**Screening of crystals of space group Cm that contain oxygen for a target value of band gap**

Among 13 crystals of space group Cm that contain oxygen, a crystal with a band gap of 4.0 eV ± 0.2 eV is sought. Candidates are calculated one after another using VASP at the PBEsol level.

The table below lists the formation energy of the candidates, as determined in earlier calculations.

<table>
<tr><th>candidate</th><th>formation energy (eV/atom)</th></tr>
<tr><td>Hf2WMoO10</td><td>-2.6471</td></tr>
<tr><td>Mg2ZrHfTi2O10</td><td>-3.2281</td></tr>
<tr><td>Sc2HfSiO7</td><td>-3.3835</td></tr>
<tr><td>TaVO5</td><td>-2.6009</td></tr>
<tr><td>HfAl4Si2GeO14</td><td>-2.8743</td></tr>
<tr><td>YAlGa2O6</td><td>-2.5970</td></tr>
<tr><td>NaLaZrHfO6</td><td>-3.3274</td></tr>
<tr><td>Nb2B2SO7</td><td>-2.2947</td></tr>
<tr><td>Ba3HfTi2O9</td><td>-3.3053</td></tr>
<tr><td>Sc4In2O9</td><td>-2.9100</td></tr>
<tr><td>Mg5CuO6</td><td>-2.3662</td></tr>
<tr><td>HfTi2NbO8</td><td>-3.1393</td></tr>
<tr><td>ZrHfInTlO6</td><td>-2.3474</td></tr>
</table>

The choice of candidates is guided by earlier results for crystals of space group Cm that contain oxygen, in which a higher formation energy mostly goes with a smaller band gap.

Mg2ZrHfTi2O10 was calculated first and yielded 3.1 eV. To bring the value up, the next pick had a lower formation energy. It was Sc2HfSiO7, whose formation energy was -3.3835 eV/atom, and the result was 4.5 eV. Joining the last two results by a straight line, the target corresponds to a formation energy of approximately -3.3280 eV/atom. The calculation for NaLaZrHfO6, the nearest remaining candidate at -3.3274 eV/atom, gave 3.9 eV. The result lies within the tolerance, and the crystal is taken as the one that was looked for.